We have been determining, by calculation with PBEsol in VASP 6.6.1, which biaxial strain in the (110) plane gives Ba2HfO4 (I4/mmm) a density of 7.44 g/cm³ to within 0.01 g/cm³. Only the settings -1, -0.5, 0, +0.5 and +1 % were available for runs, and no values between them have been computed.

Our starting point was 0 %, where the calculation gave 7.53 g/cm³. The value obtained so far was too high, and since stretching a crystal usually lowers its density, the search moved to +0.5 %, which gave 7.48 g/cm³. Following a straight line through the previous two results, we expected to meet the target at about +0.90 %. The closest available setting, +1 %, gave 7.44 g/cm³. That is close enough to the target of 7.44 g/cm³, and no further runs were needed.